Among 13 crystals of space group Pnma, we want one with a net spin moment per atom of 2.880 μB, give or take 0.100 μB. The calculations use PBE+U in VASP and treat one candidate per run.

Earlier calculations give the volume per atom of each candidate, listed in the table below.

```
candidate	volume per atom (Å³)
VMnAgO4	13.10
GdAl3Ni	17.83
GdPtGe	20.19
Gd2MoC2	17.71
CaFeGeO4	13.58
LiMnPO4	11.15
SrVGeO4	14.94
AlFeBO4	9.29
Na2VO3	12.85
MgCrCoO4	9.27
EuGdReC2	18.47
MgFeBO4	9.91
NaNiCuO2	12.60
```

For crystals of space group Pnma, earlier results suggest that the net spin moment per atom is mostly larger when the volume per atom is larger. The choice of candidates follows this trend.

Our first calculation, for VMnAgO4, gives a net spin moment per atom of 0.000 μB.

Since the value is too low, we pick EuGdReC2, whose volume per atom is larger at 18.47 Å³. The calculation gives 2.841 μB.

That settles it after two runs: this crystal is the one we were looking for.